Which pressure gives LaCu2 (P6/mmm) a lattice parameter c of 3.832 Å, within 0.020 Å? Runs with r2SCAN in the unnamed plane-wave code settle it. You can run the calculation at 0, 2.5, 5, 7.5 and 10 GPa, but at no other setting.

At 10 GPa, the first result is 3.592 Å. The current result is too low. Because pressure usually shortens the lattice parameters, the step goes to 5 GPa. It gives 3.709 Å. A straight line through the last two results points to roughly -0.3 GPa. We take 0 GPa, the nearest setting available, and get 3.861 Å. Since the runs at 0 GPa and 5 GPa bracket the target, we try 2.5 GPa in between and get 3.780 Å. The search ends without a match. 0 GPa and 2.5 GPa are adjacent settings whose results bracket 3.832 Å, but neither is within the tolerance. Closest: 0 GPa, giving 3.861 Å. A straight line between the two reaches the target near 0.9 GPa.